### Finding the biaxial strain in the (001) plane at which AgNbO3 (P4/mbm) has a desired minimum direct gap

This study addressed the biaxial strain in the (001) plane required for a minimum direct gap of 0.651 eV in AgNbO3 (P4/mbm), within 0.009 eV. The minimum direct gap was calculated with LDA using VASP. The geometries were taken from an earlier relaxation with PBEsol. Only the settings -2, -1, 0, +1 and +2 % were available for the calculations.

A first calculation was performed at 0 % and yielded 0.735 eV. The result exceeded the target. Since one run could not indicate the direction, a further run followed at -2 %, which gave 0.650 eV. This met the target of 0.651 eV within the tolerance, completing the search after two runs. Interpolating between the runs gave about -1.98 % as the setting for exactly 0.651 eV.